We looked for the thickness of a film with (10-10) faces at which the mean nearest-neighbour distance of ZrSiC2 (P6_3mc) comes to 1.922 Å, allowing a tolerance of 0.002 Å. Each run used PBEsol in VASP. Calculations are available only at the following settings: 5.7, 8.5, 11.4 and 14.2 Å.

At 14.2 Å, the starting point, the result is 1.942 Å.

The first run sat at one end of the available settings and its value came out too high. That leaves only the settings on one side, so the next run uses 11.4 Å, which gives 1.935 Å.

The change went the right way but too little. Pushing on to 5.7 Å gives 1.902 Å.

The results at 5.7 Å and 11.4 Å fall on either side of the target. A run at 8.5 Å, in between, gives 1.922 Å.

That is close enough to the target of 1.922 Å, and the search ends.